Setting biaxial strain in the (100) plane so that Sr2ZrSnO6 (I4/m) has the wanted mean nearest-neighbour distance

Target: a mean nearest-neighbour distance of 2.183 Å for Sr2ZrSnO6 (I4/m), with a tolerance of 0.002 Å. The setting to vary is the biaxial strain in the (100) plane, and the calculations use MACE-MPA-0 in MACE. The settings available for the runs are -2.4, -1.6, -0.8 and 0 %, and no others.

We start at 0 % and get 2.194 Å. Our value is too high, and stretching a crystal usually moves its atoms apart. The search therefore moves to -0.8 %, where we get 2.183 Å. This is within the tolerance, so the search ends here.